**Selecting among films with (11-20) faces by surface energy**

Among 10 films with (11-20) faces, one is to be found whose surface energy equals 0.36 J/m² within a tolerance of 0.06 J/m². The candidates are calculated one after another, with PET-OMat-S in UPET. For each candidate, the mean nearest-neighbour distance has been calculated previously. These values are collected in the table.

```
candidate	crystal structure	film	mean nearest-neighbour distance (Å)
ZnBe3Se2S2(11-20)	R3m	9.0 Å	2.150
Al2GaAs3(11-20)	P3m1	4.0 Å	2.422
VGaC2(11-20)	R3m	4.9 Å	1.871
CoNiMoSi3(11-20)	R3m	3.8 Å	2.293
In2SbAs(11-20)	R3m	8.9 Å	2.738
MgCdTe2(11-20)	P3m1	9.1 Å	2.784
ZrMoN2(11-20)	P-6m2	8.9 Å	2.121
ZnSiCS(11-20)	R3m	9.9 Å	1.989
Mo2N(11-20)	R-3m	4.4 Å	1.977
NiAuSb2(11-20)	P-3m1	4.2 Å	2.538
```

Earlier results for films with (11-20) faces show that those with a larger mean nearest-neighbour distance mostly have a lower surface energy. This is used to guide the choice of the next candidate.

The search is begun with Mo2N(11-20), for which 2.51 J/m² is obtained. This is too high, so a crystal with a larger mean nearest-neighbour distance is taken next: MgCdTe2(11-20), whose mean nearest-neighbour distance is 2.784 Å. It gives 0.22 J/m². A straight line through the last two results puts the target at a mean nearest-neighbour distance of about 2.735 Å. Of the remaining candidates, In2SbAs(11-20) comes nearest (2.738 Å), and it gives 0.36 J/m². The search is concluded here, as this crystal gives the required value.